To find which of 9 crystals that contain scandium has a minimum direct gap of 6.56 eV within 0.20 eV, I calculated the candidates one by one with PBEsol in the unnamed code.

Earlier calculations provide the formation energy for each candidate, as listed in the following table.

| candidate | structure | formation energy (eV/atom) |
|---|---|---|
| ScInN2 | C2/m | -0.8991 |
| YSc2AlN4 | I4/mmm | -1.6565 |
| Sc2ZnO4 | spinel | -2.9811 |
| Sc4InN5 | Immm | -1.5928 |
| LuSc2F9 | Cmmm | -3.9767 |
| Sr2ScNbO6 | P4/mmm | -3.1520 |
| La2LuScO6 | Pm | -3.4799 |
| ScTaPb2O6 | P2_1/c | -2.4288 |
| YSc2F9 | Cmmm | -3.9992 |

In earlier results for crystals that contain scandium, the ones whose formation energy is higher mostly have a minimum direct gap that is smaller. This trend, which I apply only within crystals that contain scandium, guided the choice.

The first candidate is Sc4InN5, whose minimum direct gap comes out as 0.74 eV. To raise the result, I turned to LuSc2F9, which has a lower formation energy of -3.9767 eV/atom. Its result is 5.59 eV. The value is below the target. Moving to a lower formation energy, I calculated YSc2F9, whose formation energy is -3.9992 eV/atom, and found 6.45 eV. With this result, the crystal meets the target value 6.56 eV, and no further candidates were needed.